# Adjusting the volume per atom of TiW3 (C2/m) by varying the strain along [010] under uniaxial stress

The question is at which strain along [010] under uniaxial stress the volume per atom of TiW3 (C2/m) reaches 16.16 Å³, within 0.01 Å³. Calculations with PET-OMat-S in UPET provide the answer. Calculations are available only at -2, -1, 0, +1 and +2 %, so the search is confined to these settings.

The search begins at 0 %, where the value is 16.11 Å³. Because stretching a crystal usually gives it more volume, a result that is too low points to the side of the range where +2 % lies, and the run at that setting gave 16.21 Å³.

A linear estimate based on the two most recent runs places the target near +1.0 %, so the next calculation is made at +1 %, the closest available setting. It yields 16.16 Å³. This is close enough to the target of 16.16 Å³, and the search ended after three runs.